## Choice of biaxial strain in the (001) plane for a required c-axis Drude plasma energy in LiAl (Fd-3m)

The c-axis Drude plasma energy of LiAl (Fd-3m) depends on the biaxial strain in the (001) plane. Target: 3.26 eV, tolerance 0.04 eV. Each run is a PBEsol calculation in the unnamed code. Runs are possible at -2, -1, +1 and +2 % only.

Start at +2 %. Result: 2.59 eV. The first run used a setting at the end of the range. Its result was too low. Only settings on one side remain. The next run uses +1 %. It gives 2.71 eV. Right direction, too small a step. We go on to −2 %. Result: 3.43 eV. A straight line through the last two runs reaches the target at about −1.3 %. The nearest available setting is −1 %. It gives 3.25 eV. This is within the tolerance. The search ends after four runs.